## Finding a crystal with a chosen effective electron mass among crystals that contain cadmium

Which of 14 crystals that contain cadmium has an effective electron mass of 0.350 mₑ, within 0.020 mₑ? To find out, we calculate the effective electron mass of one candidate after another with PBEsol in FLEUR. These calculations start from structures that had previously been relaxed with PBE. For each candidate, the band gap is already known from previous calculations. The values are:

```
candidate,structure,band gap (eV)
Zn2CdTe3,P3m1,0.61
CsCdF3,cubic perovskite,3.10
CdTe,wurtzite,0.51
Zn3CdF8,Pm-3m,2.87
ZnCdTeSe,P3m1,0.54
Cd2SnF6,Cmmm,2.02
Mg4CdO5,Immm,2.13
Cd2PbSe2S,I-4m2,0.96
Sc2CdO4,spinel,2.65
AlInCdO4,R3m,0.86
Ba3CdF8,Pm-3m,4.41
ZnCdTe2,R3m,0.53
Rb2CdHgF6,Fm-3m,1.56
SrCdF4,P4/mmm,3.77
```

Earlier results for crystals that contain cadmium show that those with a larger band gap mostly have a larger effective electron mass. This guides the choice of the next candidate.

For CdTe, the first crystal calculated, the result is 0.047 mₑ. This is too low, so a crystal with a larger band gap is next: Zn3CdF8, whose band gap is 2.87 eV. It gives 0.366 mₑ. After two runs, Zn3CdF8 gives 0.366 mₑ and satisfies the target of 0.350 mₑ.